The question addressed was which of 9 crystals that contain carbon attains a minimum direct gap of 2.25 eV, within 0.08 eV. The minimum direct gap was calculated successively for single candidates, using r2SCAN with VASP 6.6.1.

For each candidate, the mean nearest-neighbour distance was determined in earlier calculations. These values are listed in the following table.

| candidate | structure | mean nearest-neighbour distance (Å) |
|---|---|---|
| RbAlC2O6 | R-3 | 1.505 |
| Si5SnC6 | P31m | 1.904 |
| Cd4CCl4 | I4/mmm | 2.586 |
| TiC | zinc blende | 2.045 |
| HfSi7C8 | Pm | 1.896 |
| GeC5 | P3m1 | 1.594 |
| CdSe3C | R-3c | 2.046 |
| ScAl2CNO | R-3m | 1.968 |
| SiPbC2 | P6_3mc | 1.972 |

Among crystals that contain carbon, a larger mean nearest-neighbour distance has mostly been found together with a smaller minimum direct gap in earlier results. The choice of the next candidate is guided by this.

TiC was calculated first, yielding a minimum direct gap of 0.69 eV. The value falls short of the target. Accordingly, HfSi7C8, whose mean nearest-neighbour distance is smaller at 1.896 Å, was calculated next and yielded 2.21 eV. The value of 2.21 eV for HfSi7C8 satisfies the target of 2.25 eV. This concluded the search after two runs.